Here the question is which of 12 crystals that contain sodium gives a band gap of 5.787 eV. A deviation of 0.200 eV is allowed. The band gap is calculated candidate by candidate, using HSE06@PBE in GPAW. The structures came from an earlier relaxation. That relaxation used LDA.

The table below shows the known mean atomic mass of each candidate.

```
candidate          mean atomic mass (u)
NaTaSeS (P-6m2)                    78.7
K3NaS2 (Fd-3m)                     34.1
Na2SeO4 (Fddd)                     27.0
NaYF4 (R-3m)                       31.3
Na2Bi2Se3S (Imm2)                  91.6
NaAg2SbS4 (I-42m)                  61.1
NaLaSn2O6 (Pmm2)                   49.5
NaLaZr2O6 (Amm2)                   44.0
NaLaZr2O6 (Fm-3m)                  44.0
NaNbSeS (P-6m2)                    56.7
NaTaO3 (R3c)                       50.4
Na2Zn3Te4 (P-43m)                  83.6
```

The choice is guided by earlier results. In crystals that contain sodium, the mean atomic mass and the band gap mostly move in opposite directions. A higher mean atomic mass points to a smaller band gap.

1. Start with Na2Zn3Te4. The calculation gives 1.900 eV.
2. The value is too low. The next crystal, NaTaO3, has a lower mean atomic mass: 50.4 u. It gives 4.807 eV.
3. The value falls short. So the search moves to a lower mean atomic mass. Next is NaLaZr2O6 (Amm2), with 44.0 u. It yields 5.396 eV.
4. Too low. The next candidate needs a lower mean atomic mass. That is K3NaS2, at 34.1 u. Its result is 2.832 eV.
5. The result for K3NaS2 moved away from the target. This goes against the rule of thumb. So the mean atomic mass is not all that counts. The search goes on. Since we fell short, the next candidate is Na2SeO4, whose mean atomic mass is lower at 27.0 u. It comes out at 5.682 eV.

This is the crystal we were looking for.